### Finding the pressure that sets the mean nearest-neighbour distance of TaNb3O8 (C222)

We look for the pressure at which TaNb3O8 (C222) has a mean nearest-neighbour distance of 1.9666 Å, within 0.0010 Å. The runs use r2SCAN in VASP 6.6.1. We can only run the calculations at 0, 4, 8 and 16 GPa.

The first run, at 0 GPa, gives 1.9876 Å. Because pressure usually brings the atoms closer together, a result that is too high calls for a move toward 8 GPa. That run gives 1.9780 Å. A straight line through the last two points gives about 17.5 GPa. The nearest available setting is 16 GPa. It yields 1.9660 Å. This is within the tolerance, so the search ends.